# Which biaxial strain in the (001) plane gives TaAlO4 (I-4m2) the wanted maximum zone-centre phonon frequency without LO shift

I looked for the biaxial strain in the (001) plane that brings the maximum zone-centre phonon frequency without LO shift of TaAlO4 (I-4m2) to 792.49 cm⁻¹, within 4.00 cm⁻¹, using PBE in VASP 6.6.1 and trying one setting after another. Bear in mind that the calculations can be set up at -3, -2, -1 and 0 % and at no other settings.

I started at 0 % and got 710.43 cm⁻¹.

Because the run at the end of the range already gave too low a value, the remaining candidates all lay on one side of it. Of those, −2 % was next, and it gave 766.33 cm⁻¹.

A straight line through the last two runs reaches the target at about −2.9 %, and the nearest setting available is −3 %, which gave 793.34 cm⁻¹.

Since this lies within the tolerance, the search was complete after three runs.